Target: a strain normal to the plane of −1.1 % (tolerance 0.3 %) for ScMn2Sb2 (P-3m1), to be reached by adjusting the biaxial strain in the (0001) plane. Method PBEsol, code GPAW. The choice of setting is restricted to -2.4, -1.2, +1.2 and +2.4 %.

Starting at −2.4 % gives 3.6 %. Value too high. The correction follows from the fact that a crystal that is stretched in a plane usually gets thinner across it, so −1.2 % is run next and gives 1.5 %. From the last two runs, a linear estimate gives roughly +0.3 %. The closest setting that can be used is +1.2 %. It yields −1.2 %. This matches the target within tolerance. Three runs in total.

The runs are summarized below in the order in which they were performed.

```
strain (%)  normal strain (%)
−2.4                      3.6
−1.2                      1.5
1.2                      −1.2
```